## Selecting one of the crystals of space group Fmm2 by its longitudinal speed of sound

This search goes through 9 crystals of space group Fmm2 to find a longitudinal speed of sound of 5.874 km/s within 0.100 km/s. The calculations use r2SCAN in the unnamed code, one candidate at a time.

The table gives the known mean atomic mass for every candidate.

| candidate | mean atomic mass (u) |
|---|---|
| TiZnCu2Se2S2 | 58 |
| Sc2Ag2TeSe3 | 84 |
| ZnCu2PbSe2S2 | 78 |
| Ga3InSb2As2 | 90 |
| ZnCd3Te2Se2 | 102 |
| Si9Ge2Sn | 43 |
| Si3Ge | 39 |
| Al2Ga2AsP3 | 45 |
| ZnCu2SnSe2S2 | 67 |

Earlier results are available for crystals of space group Fmm2. They show that the longitudinal speed of sound mostly falls as the mean atomic mass rises, so a higher mean atomic mass points to a lower longitudinal speed of sound. This guides the selection. The first candidate is ZnCu2PbSe2S2, with a longitudinal speed of sound of 4.032 km/s. Since the value is too low, Al2Ga2AsP3 is taken next for its lower mean atomic mass of 45 u. The result is 6.584 km/s. From a straight line through the last two results, the target lies at a mean atomic mass of about 54 u. The next candidate is TiZnCu2Se2S2, with 58 u. Its result is 4.718 km/s. By the search rule and the results so far, the wanted crystal should have a mean atomic mass from 45 u to 58 u. Among the untried candidates, none has a mean atomic mass in this range. The search therefore ends here. The closest result is 6.584 km/s, obtained for Al2Ga2AsP3.